For SrTi2PbO6 (P4/mmm), the volume per atom should be 12.03 Å³, within 0.02 Å³. Which biaxial strain in the (001) plane gives this? PBEsol calculations in the unnamed code are used to find out. The available settings are 0, +0.75, +1.5 and +2.25 %, and no others.

First run: 0 %. Result: 11.91 Å³. The value so far is too low. We know that stretching a crystal usually gives it more volume. So the next setting is +1.5 %. It gives 12.15 Å³. The last two runs give a straight line. It reaches the target at about +0.75 %. We run at +0.75 %, the nearest setting, and get 12.03 Å³. The result is close enough to 12.03 Å³. The search ends after three runs.